The task is to find, among 10 crystals that contain manganese, one whose longitudinal speed of sound is 6.968 km/s, within 0.090 km/s. I calculate candidates one by one with PBEsol in the unnamed plane-wave code. The table below lists the volume per atom of each candidate from earlier calculations.

| candidate | structure | volume per atom (Å³) |
|---|---|---|
| Mn3Ge2Pb | P6/mmm | 15.8 |
| Mn3Fe6SiGe2 | Immm | 10.9 |
| MnNiC2O6 | R-3 | 9.3 |
| MnNiF6 | R-3 | 11.5 |
| Mn3Cd2Re3Ge4 | Cmmm | 16.8 |
| VMnB2 | Amm2 | 8.4 |
| MnFeNi | P3m1 | 10.2 |
| MnAl2Ir | P4/mmm | 12.9 |
| La2Mn2O7 | Fd-3m | 12.0 |
| Mn3Si | P6_3/mmc | 10.9 |

The choice follows a trend from earlier results for crystals that contain manganese: a larger volume per atom mostly comes with a lower longitudinal speed of sound. The first candidate is Mn3Fe6SiGe2, with a longitudinal speed of sound of 6.370 km/s. That is too low, so I take a crystal with a smaller volume per atom next: MnNiC2O6, whose volume per atom is 9.3 Å³. It gives 6.971 km/s. This meets the target 6.968 km/s within the tolerance, and the search ends with this crystal.